Tuning the density of SrIn2Ag (P4/mmm) by strain along [100] under uniaxial stress

Using PBEsol in the unnamed code, we look for the strain along [100] under uniaxial stress at which the density of SrIn2Ag (P4/mmm) comes to 7.072 g/cm³, with a tolerance of 0.007 g/cm³. We can only run the calculations at -1.5, 0, +1.5 and +3 %.

The search starts at 0 %, where the result is 7.157 g/cm³. The current value is too high, and stretching a crystal usually lowers its density. The next setting is therefore +1.5 %. It returns 7.110 g/cm³. We fit a straight line to the last two runs and find the target at roughly +2.7 %. Running at +3 %, the nearest available setting, gives 7.069 g/cm³. The result falls within the tolerance, so no further run is needed.